Selecting among crystals that contain tin by volume per atom

Which of 11 crystals that contain tin has a volume per atom of 30.62 Å³, within 0.60 Å³? The volume per atom is calculated with vdW-DF-C09 in SIESTA 5.4.2, one candidate at a time.

The following table gives the known mean atomic mass for every candidate.

```
candidate	mean atomic mass (u)
TaPt2SnTe8 (P2/m)	142.55
SnO (P4/nmm)	67.35
Sn3Te2Se (P-3m1)	115.05
CsSnBr3 (cubic perovskite)	98.27
SiGe3Sn2N8 (Pm)	42.53
SnSb (rock salt)	120.23
Cu3Ag3Sn2 (Pmm2)	93.96
MgSn5O6 (P4mm)	59.49
SnO2 (I4_1/amd)	50.24
MgSn7O8 (R3m)	61.45
Cu2ZnSnSe4 (I-42m)	78.38
```

Guide for the search: in earlier results for crystals that contain tin, a higher mean atomic mass mostly came with a larger volume per atom. We start with SnO2 and obtain 14.37 Å³. Below the target: the next choice is Sn3Te2Se, with a higher mean atomic mass of 115.05 u, giving 30.39 Å³. This is the crystal sought. It was found after two runs.